## A crystal with a chosen volume per atom among crystals that contain tellurium

Task: among 11 crystals that contain tellurium, find one with a volume per atom of 18.98 Å³, within 0.40 Å³. Method: r2SCAN. Program: GPAW. One candidate per run.

The mean atomic mass is already known for each candidate:

<table>
<tr><th>candidate</th><th>structure</th><th>mean atomic mass (u)</th></tr>
<tr><td>Mg4TeSe3</td><td>Pm-3m</td><td>57.72</td></tr>
<tr><td>Pb4TeSe2S</td><td>I4/mmm</td><td>143.30</td></tr>
<tr><td>Mg2ZnCdTeSO2</td><td>Pm</td><td>52.26</td></tr>
<tr><td>ZnAlSbTe</td><td>R3m</td><td>85.43</td></tr>
<tr><td>Cd4TeSeS2</td><td>P3m1</td><td>90.04</td></tr>
<tr><td>Au2HgSnTe2S2</td><td>Fmm2</td><td>129.07</td></tr>
<tr><td>Ge5SnTeSe5</td><td>P3m1</td><td>83.69</td></tr>
<tr><td>MnCdTe2</td><td>Cm</td><td>105.64</td></tr>
<tr><td>Hg4TeSeS2</td><td>Cm</td><td>134.13</td></tr>
<tr><td>Pb2TeS</td><td>Cm</td><td>143.51</td></tr>
<tr><td>K2Te</td><td>antifluorite</td><td>68.60</td></tr>
</table>

Earlier data on crystals that contain tellurium: mean atomic mass and volume per atom mostly rise together. So a higher mean atomic mass points to a larger volume per atom. This guides the selection.

Cd4TeSeS2 is calculated first. The volume per atom is 28.42 Å³. The last result is too high, so the search moves to a lower mean atomic mass. Mg2ZnCdTeSO2 (52.26 u) gives 18.86 Å³. This crystal is the one sought. The search ends.